Problem: at which share of Mo replaced by W does the volume per atom of MoN (P6_3/mmc) reach 9.959 Å³, within 0.008 Å³? We answer this with PBEsol calculations in the unnamed code. Calculations are available only at the following settings: 0, 12.5, 62.5, 87.5 and 100 %.

Starting at 0 %, the calculation yields 9.810 Å³. Our first choice was an extreme setting, and it produced a value that is too low. Only one side of the range is left to search. Running 62.5 % gives 9.912 Å³. The linear estimate from the last two runs is about 91 %. Taking the nearest setting, 87.5 %, we find 9.956 Å³. That value lies close enough to the target of 9.959 Å³, and the search stops after three runs.